Finding the biaxial strain in the (100) plane that gives WMoN2 (Pmc2_1) a chosen mean nearest-neighbour distance

The task: find the biaxial strain in the (100) plane at which WMoN2 (Pmc2_1) has a mean nearest-neighbour distance of 2.155 Å, to within 0.002 Å. We compute with SevenNet-l3i5 in SevenNet. Runs are possible at -3, -1.5, 0, +1.5 and +3 %, and at no other setting.

The first run, at 0 %, gives 2.180 Å. We know that stretching a crystal usually moves its atoms apart. With the current value too high, this points to -1.5 %, which yields 2.170 Å. The last two runs, joined by a straight line, reach the target near -3.7 %. The run at -3 %, the nearest setting, returns 2.154 Å. We accept this result, since it falls within the tolerance around the target 2.155 Å. The search ends after three runs.